## The thickness of a film with (110) faces needed for a given net spin moment per atom of MnZn (CsCl type)

Calculations with PBEsol in Quantum ESPRESSO are used to find at which thickness of a film with (110) faces the net spin moment per atom of MnZn (CsCl type) equals 1.678 μB, within 0.004 μB. Calculations are available only at 4.2, 6.2, 8.3 and 10.4 Å.

At 6.2 Å, the first calculation gives 1.664 μB. That is too low. To find out which way the value moves, a second run is made at 10.4 Å, and it gives 1.575 μB. The last step led away from the target, so 4.2 Å, on the opposite side, comes next. It gives 1.675 μB. The target is reached within the tolerance, and the search finishes here.